## Crystals that contain oxygen: picking a crystal by its mean nearest-neighbour distance

Find one of 17 crystals that contain oxygen whose mean nearest-neighbour distance is 2.24 Å, within 0.03 Å. You compute the candidates one after another using TPSS in VASP 6.6.1.

You start from the known mean atomic masses of the candidates, listed below.

| candidate | structure | mean atomic mass (u) |
|---|---|---|
| Sr2PdO3 | Immm | 54.9 |
| Sr3CaO4 | Pm-3m | 45.9 |
| MgO | rock salt | 20.2 |
| VSi2BiO8 | I-4m2 | 37.0 |
| ScTaPb2O6 | Fm-3m | 73.6 |
| ScAlBi2O6 | P4/mmm | 58.6 |
| SiO2 | P6_222 | 20.0 |
| K2NbRuO6 | Fm-3m | 36.8 |
| RuWMoO9 | P4mm | 43.7 |
| BaO | P6_3/mmc | 76.7 |
| Ga3InO6 | Cm | 42.0 |
| TiO2 | P4_2/mnm | 26.6 |
| Zn4TeSe2O | P-42m | 70.4 |
| BaSrZrTiO6 | Pmm2 | 46.0 |
| SrCaTi2O6 | I-42m | 31.9 |
| Sc6O | P-31m | 40.8 |
| MnO | wurtzite | 35.5 |

The choice follows a trend from earlier results for crystals that contain oxygen. Where the mean atomic mass is higher, the mean nearest-neighbour distance is mostly larger as well.

1. ScAlBi2O6 comes first, with a mean nearest-neighbour distance of 2.07 Å.
2. Too low, so you choose Zn4TeSe2O, whose mean atomic mass is higher at 70.4 u. The calculation gives 2.25 Å.

The value is close enough to 2.24 Å, so this crystal is the answer.